### Identifying crystals that contain barium with a target effective hole mass

From a pool of 15 crystals that contain barium, one candidate at a time is calculated with PBE in GPAW 26.7.0, with the goal of finding an effective hole mass of 0.63 mₑ to within 0.04 mₑ.

For each candidate, the band gap is already available from earlier calculations and is reported below.

| candidate | structure | band gap (eV) |
|---|---|---|
| Ba2MgCl6 | P-3m1 | 3.695 |
| Ba2SrTi3O9 | P3m1 | 2.401 |
| BaCd2AsP | P4mm | 0.345 |
| BaMg2AsP | P4mm | 1.132 |
| Ba3Zr2TiO9 | P-3m1 | 2.496 |
| Ba4Se3O | Pm-3m | 1.359 |
| Ba2Ti2SO5 | Pmm2 | 1.316 |
| Ba3ZnP2S | P4/mmm | 0.356 |
| BaSrMg4Bi4 | P-3m1 | 0.480 |
| Ba2NbBiO6 | Fm-3m | 2.221 |
| Ba2Al4AsP3 | P2_1 | 1.008 |
| BaSrTi2O6 | P4mm | 1.837 |
| BaZrAl2O6 | R32 | 3.048 |
| BaNa2S2 | P-3m1 | 2.919 |
| BaSrHfTiO6 | Pmmm | 2.337 |

The choice of candidates is guided by the observation, from earlier results for crystals that contain barium, that a larger band gap tends to coincide with a larger effective hole mass.

For the first candidate, BaZrAl2O6, the calculated effective hole mass is 1.11 mₑ.

The result is above the target, so Ba3Zr2TiO9, with a smaller band gap of 2.496 eV, is calculated next and gives 1.22 mₑ.

With Ba3Zr2TiO9, the result diverges from the target despite the rule of thumb, suggesting that factors other than the band gap also play a role. The search goes on. Since the result lies above the target, the next candidate should have a smaller band gap. The choice is BaSrTi2O6 (1.837 eV), giving 1.36 mₑ.

The result for BaSrTi2O6 moved away from the target, contrary to the rule of thumb, indicating that the band gap alone does not determine the outcome. The search therefore continues. Since the result lies above the target, the next candidate should have a smaller band gap. The choice is Ba2Al4AsP3 (1.008 eV), giving 0.63 mₑ.

This crystal thus satisfies the target, and the search ends after four runs in total.